**Solution: tuning the mean nearest-neighbour distance of Mg2ZnO3 (Immm) through the biaxial strain in the (001) plane**

Problem: at which biaxial strain in the (001) plane does the mean nearest-neighbour distance of Mg2ZnO3 (Immm) reach 2.1034 Å, within 0.0020 Å? I answer this with PBEsol calculations in VASP 6.6.1. The settings available to me are 0, +1.5, +3 and +4.5 %, and nothing in between.

Starting at +3 %, I get 2.1257 Å. +1.5 % is the next setting I try, because the value is too high and stretching a crystal usually moves its atoms apart. It yields 2.1159 Å. I draw a straight line through the last two results. It meets the target near -0.4 %, so I run at 0 %, the closest setting, and get 2.1026 Å. This is within the tolerance, so the search ends here after three runs.

I collect all of these runs in the following table, in the order in which I made them.

| strain (%) | mean nearest-neighbour distance (Å) |
|---|---|
| 3 | 2.1257 |
| 1.5 | 2.1159 |
| 0 | 2.1026 |